At which share of Hg replaced by Mg does the mean nearest-neighbour distance of HgTe (zinc blende) reach 2.7883 Å, within 0.0010 Å? Calculations with PBEsol in VASP are used to find out. The available settings are limited to 0, 25, 50, 75 and 100 %.

We start at 50 %, which gives 2.7958 Å. The value is too high so far. One run is not enough to tell which direction helps, so we try 75 % next, which gives 2.7913 Å. The last two runs, joined by a straight line, suggest about 92 %. At 100 %, the nearest setting on offer, the result is 2.7889 Å. This result is within tolerance, and the search is done.